## Finding the pressure at which K2TeOF4 (Cmcm) reaches a given minimum direct gap

Using PBEsol in Quantum ESPRESSO 7.5, we search for the pressure at which the minimum direct gap of K2TeOF4 (Cmcm) lies within 0.1 eV of 4.8 eV. Only the settings 0, 5, 10 and 20 GPa are open to calculation, so the search proceeds over this list alone.

A first calculation at 10 GPa yields 4.3 eV. Because the value is too low and one point fixes no direction, we take a second point at 5 GPa, where we find 4.5 eV. If the last two results are joined by a straight line, the target falls at about −2.5 GPa. We calculate at 0 GPa, the available setting nearest to it, and get 4.8 eV. The result lies within the tolerance, and the search for 4.8 eV is complete after three runs.